Using PBEsol in VASP, we search for the biaxial strain in the (001) plane at which the volume per atom of Ba2CuO3 (Immm) equals 17.09 Å³, give or take 0.04 Å³. Calculations are available only at 0, +1.2, +2.4 and +3.6 %, so the answer has to be one of these settings.

Starting at 0 %, we find 16.56 Å³. With the value too low, the relevant fact is that stretching a crystal usually gives it more volume. Accordingly the next run uses +1.2 %, giving 16.81 Å³. From a straight line through the two latest points, the target should lie at roughly +2.5 %. A run at +2.4 %, the nearest setting to this, yields 17.07 Å³. This is within the tolerance, so the search ends here.